We want to find the biaxial strain in the (001) plane at which BiSbO4 (C2/c) has a volume per atom of 12.983 Å³, give or take 0.020 Å³. To find it, we run PBEsol calculations in VASP 6.6.1. The available settings are limited to -1, 0, +1 and +2 %.

The first calculation is done at -1 %. It comes out at 12.936 Å³.

Our current value is too low, and stretching a crystal usually gives it more volume. The search therefore moves to 0 %, which gives 13.056 Å³. No setting reaches the target. The settings -1 % and 0 % are neighbours, and the target of 12.983 Å³ lies between their results, but neither result is within the tolerance. The closer one is -1 %, with 12.936 Å³. A straight line between the two results would reach the target at about -0.6 %.